## Finding a crystal with a wanted effective electron mass among crystals of four elements

Using LDA in VASP 6.6.1, I calculated the effective electron mass for one candidate at a time, to find which of 13 crystals of four elements reaches 0.364 mₑ within 0.030 mₑ. As a starting point, here are the minimum direct gaps of the candidates from earlier calculations.

\begin{tabular}{lrr}
\hline
candidate & structure & minimum direct gap (eV) \\
\hline
SiGeSnN4 & P2\_1/m & 1.9 \\
CsBa2PBr2 & P-6m2 & 1.2 \\
ScZnAlO4 & R3m & 3.3 \\
KLiNb2O6 & R3 & 2.7 \\
ScGa2PO7 & Cm & 4.1 \\
LaYAl2O6 & P4/mmm & 3.5 \\
Sc2Cd3SiO8 & Cm & 1.3 \\
HfGe2SnO8 & I-4m2 & 2.5 \\
Sr2MgWO6 & I4/m & 3.0 \\
Lu2GaInO6 & P-6m2 & 2.3 \\
Si2GeSnO8 & Pmmm & 2.6 \\
Rb2LiBiCl6 & P4/mmm & 1.3 \\
Rb4Ca3CdCl12 & Im-3m & 4.4 \\
\hline
\end{tabular}

For crystals of four elements, earlier results indicate that the effective electron mass is mostly larger where the minimum direct gap is larger. The choice of candidates followed this.

For LaYAl2O6, the first candidate, the result was 0.482 mₑ. This value is too high. A smaller minimum direct gap was called for, so I chose Sr2MgWO6, at 3.0 eV, which gave 1.113 mₑ. The result for Sr2MgWO6 moved away from the target, against the rule of thumb, so the minimum direct gap is evidently not all that counts. I continued the search nonetheless. As the value was too high, I moved to CsBa2PBr2, whose minimum direct gap of 1.2 eV is smaller. It gave 0.344 mₑ. This is the crystal sought. The search took three runs in total.